We look for the biaxial strain in the (001) plane that gives TaNb3VN5 (Cm) a volume per atom of 10.71 Å³, to within 0.03 Å³. Each run is an r2SCAN calculation in VASP 6.6.1. For this search, the available settings are -2, -1, 0, +1 and +2 %. Values in between cannot be calculated.

The search begins at 0 %, with a result of 10.44 Å³. We know that stretching a crystal usually gives it more volume. The current value is too low. This points to +1 % as the next setting. The result is 10.58 Å³.

The linear estimate from the last two runs is +1.9 %. Nearest to that is +2 %, which gives 10.73 Å³. It meets the tolerance. In total the search took three runs.